To find a crystal among 14 crystals of 5 elements with a band gap of 2.641 eV, within 0.100 eV, the candidates were calculated one by one with RPBE, using GPAW 26.7.0. Before these calculations, the structures had been relaxed using PBE. Each candidate's mean atomic mass was available in advance and is shown in the table below.

| candidate | mean atomic mass (u) |
|---|---|
| BaSrTiSnO6 (Pmmm) | 48.75 |
| CaHfTiPbO6 (I-4) | 56.96 |
| YScAlInO6 (R3) | 37.17 |
| Ba4Nb2AlFeO12 (Amm2) | 50.50 |
| CsYCdTe2Se (Cmcm) | 111.40 |
| Ge8Sn4Te8Se3S (P3m1) | 97.74 |
| KHf2AlS5O (Amm2) | 59.94 |
| KNaLa2Ti4O12 (Imm2) | 36.17 |
| NaLiTaNbO6 (R3) | 39.98 |
| BaSrTiSnO6 (Pmm2) | 48.75 |
| Ga4In2Sb3As2P (Pm) | 87.89 |
| KLiTaNbO6 (R3) | 41.59 |
| ZnAl3GaCdO8 (P-1) | 32.60 |
| Ga4In2Sb4AsP (Pm) | 91.79 |

Among crystals of 5 elements, earlier results had shown that a higher mean atomic mass was mostly accompanied by a smaller band gap. I used this to choose the next candidate. The search began with NaLiTaNbO6, which gave 3.228 eV. Since the result was too high, the next candidate was chosen with a higher mean atomic mass. This was Ba4Nb2AlFeO12 (50.50 u), which gave 0.356 eV. The last two results, joined by a straight line, pointed to a mean atomic mass of about 42.13 u. The nearest remaining candidate, KLiTaNbO6 with 41.59 u, gave 2.695 eV. This crystal met the target within the tolerance, which concluded the search after three runs.